# The band gap of ScN (rock salt) as a function of share of Sc replaced by Al, and where it hits the target

The aim is to find the share of Sc replaced by Al at which ScN (rock salt) has a band gap of 5.48 eV, to within 0.20 eV. The runs use HSE03 in VASP. Structural relaxation was done beforehand, with PBE. The settings available for the runs are 0, 25, 50, 75 and 100 %, and no others.

The search opens with a run at 0 %, which gives 0.70 eV.

The value from the first run, made at the extreme setting, is too low. With only one direction left, we take 25 % next. The result is 1.25 eV.

We keep going in the same direction, to 50 %, since the last step did not go far enough. The result is 1.63 eV.

This moved in the right direction, though not far enough. The next run is further on, at 75 %, and gives 3.20 eV.

The value moved toward the target without reaching it, so we continue to 100 % and get 5.47 eV.

The value lies within the tolerance of the target, so no further runs are needed.

All runs so far are collected in the following table, in chronological order.

```
share replaced (%)  band gap (eV)
0                            0.70
25                           1.25
50                           1.63
75                           3.20
100                          5.47
```